Screening crystals of four elements for a chosen bulk modulus

Of 12 crystals of four elements, one was sought with a bulk modulus of 183.98 GPa, within 4.00 GPa. The bulk modulus was calculated candidate by candidate, using PBE in GPAW.

The table below records the mean nearest-neighbour distance of the candidates, taken from earlier calculations.

| candidate | mean nearest-neighbour distance (Å) |
|---|---|
| BaCd2TeC (P3m1) | 2.6291 |
| Li2ScBiS4 (C2/m) | 2.6354 |
| Na2Li2TeSe (R3m) | 2.8451 |
| MgZnSi2O6 (R3) | 1.8375 |
| GaInSbAs (Pmm2) | 2.6247 |
| ZnCdSeS (Pmm2) | 2.4596 |
| Rb2K2Se3S3 (Cm) | 2.6876 |
| AlAgSeS (I2_12_12_1) | 2.3952 |
| Ba2MgWO6 (Fm-3m) | 2.1575 |
| Al2GaAsP2 (I-4m2) | 2.4096 |
| BaSrCd4As4 (C2/m) | 2.8549 |
| MgZn2SeS2 (P3m1) | 2.3890 |

For crystals of four elements, earlier results showed mean nearest-neighbour distance and bulk modulus moving in opposite directions: where the mean nearest-neighbour distance was larger, the bulk modulus was mostly lower. The candidates were chosen accordingly.

The search began with BaSrCd4As4. Result: 45.77 GPa.

Too low, so a crystal with a smaller mean nearest-neighbour distance was taken next: MgZnSi2O6 (mean nearest-neighbour distance 1.8375 Å). It gave 183.95 GPa.

The value fell within the tolerance, so the search ended with this crystal.